**Search of sheets that contain titanium for a given band gap**

PBE+D3(BJ) calculations in GPAW 26.7.0, one candidate at a time, seek a band gap of 0.578 eV (within 0.020 eV) among 10 sheets that contain titanium.

The mean nearest-neighbour distance of each candidate is known from earlier calculations:

| candidate | form | mean nearest-neighbour distance (Å) |
|---|---|---|
| TiAsCl | 2 layers | 2.506 |
| TiSbTe2Se2 | 2 layers | 2.661 |
| TiSnSeS3 | 2 layers | 2.490 |
| Ti2SeS3 | single layer | 2.426 |
| Zr2TiSe3S3 | single layer | 2.512 |
| ZrTiSe4 | 2 layers | 2.587 |
| TiPbCl6 | single layer | 2.420 |
| ZrTiP2Cl2 | 2 layers | 2.498 |
| Hf2TiS6 | single layer | 2.480 |
| ZrTiS6 | single layer | 2.300 |

In earlier results for sheets that contain titanium, the band gap is mostly smaller where the mean nearest-neighbour distance is larger. Candidates are chosen accordingly.

Zr2TiSe3S3 comes first and gives 0.255 eV.

Too low, hence a smaller mean nearest-neighbour distance. Hf2TiS6, at 2.480 Å, gives 0.576 eV.

The result is within the tolerance, and this crystal is the one sought.